Determination of the biaxial strain in the (001) plane at which Sc3Al2InN6 (C2/m) attains a specified density

The task is to find the biaxial strain in the (001) plane at which Sc3Al2InN6 (C2/m) has a density of 4.99 g/cm³, to within 0.02 g/cm³. The answer is sought through PBEsol calculations in the unnamed code. Only the settings -1.5, 0, +1.5 and +3 % may be used for the runs.

The search begins at 0 %, which gives 5.08 g/cm³. Given that stretching a crystal usually lowers its density, a value that is too high points towards +3 %. The run at that setting gives 4.87 g/cm³. The straight line through the two most recent results meets the target at about +1.3 %. The nearest possible setting is +1.5 %, and it gives 4.98 g/cm³. This falls within the tolerance of the target, so the search ends.